I searched 8 crystals of the NiAs type for one with a Fermi velocity of 2.917 ×10⁵ m/s, allowing 0.300 ×10⁵ m/s either way. The Fermi velocity of each candidate came from a separate WC calculation in SIESTA 5.4.2. The table below lists the volume per atom for each candidate, as known from earlier calculations.

```
candidate,volume per atom (Å³)
CoSe,14.5
NiSe,15.2
TaAs,17.2
SnPb,31.7
GaSn,24.1
AlSn,23.6
TiAs,17.4
InSn,28.7
```

The choice is guided by earlier results for crystals of the NiAs type: in those, a larger volume per atom mostly came with a higher Fermi velocity.

Starting with TaAs, the calculated Fermi velocity is 3.545 ×10⁵ m/s. This is more than the target, which points toward a smaller volume per atom. NiSe, with 15.2 Å³, gives 3.991 ×10⁵ m/s. Against expectation, the result for NiSe is further from the target. The volume per atom is evidently not the whole story, so the search continues. As the result is too high, CoSe was taken next because of its smaller volume per atom, 14.5 Å³, and it gives 3.046 ×10⁵ m/s. This is close enough to the target of 2.917 ×10⁵ m/s, so the search ends here, after three runs.